The target is a mean nearest-neighbour distance of 2.79 Å, within 0.03 Å, and the candidates are 13 crystals that contain zinc. Calculations with PBE in GPAW are run for one candidate after another. The search is guided by the mean atomic mass, which is known for each candidate and listed here.

```
candidate	structure	mean atomic mass (u)
MgZnO2	P3m1	30.42
ZnPbS2	I4/mcm	84.17
ZnCdTeSe	I2_12_12_1	96.09
ZnRh2Ge3	Fmm2	81.52
Zn3CdHg2Se6	Cm	98.63
Zn4As2S	P4/mmm	63.35
Na2NbZnO4	P-6m2	33.53
ZnBe2Cd4HgSe8	Cm	85.34
Zn2PbSb	Pm	114.93
ZnCuSeS	P3m1	59.99
Li2Zn2AsP	R3m	41.76
BaCaZn2Ge2	P-6m2	75.57
Cs2Zn3N2O	P6/mmm	63.25
```

Previous results for crystals that contain zinc point to a common trend, in which candidates with a higher mean atomic mass mostly have a larger mean nearest-neighbour distance. This trend is used to pick the next candidate.

The first crystal to be calculated is Zn4As2S, and the result is 2.57 Å. The result is below the target. The search therefore moves to a crystal with a higher mean atomic mass, ZnBe2Cd4HgSe8 (85.34 u), which gives 2.44 Å. Contrary to the rule of thumb, ZnBe2Cd4HgSe8 lies further from the target than the previous candidate. This shows that the mean atomic mass is not the only factor, and the search goes on. Since the value is too low, a candidate with a higher mean atomic mass is chosen next. This is Zn2PbSb, whose mean atomic mass is 114.93 u, and its result is 2.80 Å. This crystal is the one that was looked for, so the search ends here.